It was to be determined at which thickness of a film with (001) faces the work function of HfN (rock salt) comes to 2.803 eV within 0.030 eV. Calculations were performed with GPAW 26.7.0 at the PBE level. Calculations can be performed only at the following settings: 4.5, 6.8, 9.1 and 11.3 Å.

The starting point was 11.3 Å, for which 2.241 eV was found. A value below the target was obtained in the first run, which used a setting at one end of the range. The search is therefore continued on the one remaining side, with 9.1 Å. The result is 2.299 eV. The previous change proved too small. Proceeding in the same direction, a run at 4.5 Å was carried out and yielded 2.807 eV. The target is reached at 4.5 Å, with 2.807 eV. The search was thus completed after three runs.